Which pressure gives ZrTiSi2 (Pmmm) a density of 5.13 g/cm³, within 0.02 g/cm³? Runs with PET-OMat-S in UPET 0.3.1 settle it. The available settings are 0, 2, 4, 6 and 8 GPa, and no others can be run.

The first run, at 0 GPa, gives 4.92 g/cm³. 4 GPa comes next, because pressure raises the density and the value so far is too low. It gives 5.10 g/cm³. The direction holds, so the next run continues to 6 GPa. It gives 5.18 g/cm³. Between 4 GPa and 6 GPa the result crosses 5.13 g/cm³, yet neither setting lands within the tolerance. No setting in between is available. The nearest result is 5.10 g/cm³, from 4 GPa. Interpolating linearly gives about 4.8 GPa.